**Finding the biaxial strain in the (0001) plane at which InAs (wurtzite) reaches a given volume per atom**

Using SevenNet and SevenNet-0, we sought the biaxial strain in the (0001) plane at which the volume per atom of InAs (wurtzite) comes to 29.81 Å³, with a tolerance of 0.03 Å³. The possible settings are -0.5, 0, +0.5 and +1 %, and no others.

A first calculation at 0 % yields 29.63 Å³. So far the result is too low, and stretching a crystal usually gives it more volume. The search therefore moves to +1 %, with 29.98 Å³. A straight line through the last two runs reaches the target near +0.51 %. The nearest available setting, +0.5 %, gives 29.81 Å³. The target, 29.81 Å³, is met within tolerance, and the search ends.